# Finding the share of N replaced by C that gives TiNbN2 (P4/mmm) the wanted density of states near the Fermi level

At which share of N replaced by C does the density of states near the Fermi level of TiNbN2 (P4/mmm) reach 0.465 states/eV per atom, within 0.007 states/eV per atom? I answer this question with PBE calculations in FLEUR MaX-R8.1. For the structures themselves I relied on a prior relaxation with PBEsol. I can only run the calculation at the following settings: 0, 25, 50, 75 and 100 %.

The first run, at 75 %, gives 0.332 states/eV per atom. The value is too low. With only one run I cannot tell in which direction to move, so I try 50 % next and obtain 0.347 states/eV per atom. I am moving the right way but have not arrived yet. The next run, at 25 %, gives 0.408 states/eV per atom. Fitting a straight line through the two latest runs, I estimate 2 %. At 0 %, the closest setting available, the value is 0.461 states/eV per atom. This result lies within the tolerance of the target value, so no further run is needed.